At which biaxial strain in the (10-10) plane does the density of FeNiTe2 (P-3m1) reach 9.441 g/cm³, within 0.020 g/cm³? Calculations with PBEsol in GPAW answer this. Runs are possible only at -4.5, -3, -1.5 and 0 %.

The first run, at 0 %, gives 8.982 g/cm³. So far the value is too low. Given that stretching a crystal usually lowers its density, -1.5 % is run next and produces 9.134 g/cm³. From a straight line through the last two results, the target lies near -4.5 %. At -4.5 %, the closest available setting, the result is 9.442 g/cm³. This meets the target 9.441 g/cm³ within the tolerance. The search ends here, after three runs.